The aim is to find the pressure at which the lattice parameter c of Cu2IN (I-4m2) comes to 11.7682 Å, within 0.0200 Å, using LDA calculations in GPAW 26.7.0. Calculations can be carried out only at the following settings: 0, 2, 4, 6 and 8 GPa.

A first run at 0 GPa yields 11.9583 Å. It is known that pressure usually shortens the lattice parameters. With the current value too high, the search moves to 2 GPa, and the run returns 11.8375 Å.

Using a straight line through the last two runs, the estimate is about 3.1 GPa. The nearest setting, 4 GPa, yields 11.7296 Å. The search ends without a match. Settings 2 GPa and 4 GPa are neighbours, and their results bracket the target of 11.7682 Å, yet both fall outside the tolerance. Of the two, 4 GPa comes closest at 11.7296 Å. Linear interpolation places the target at about 3.3 GPa.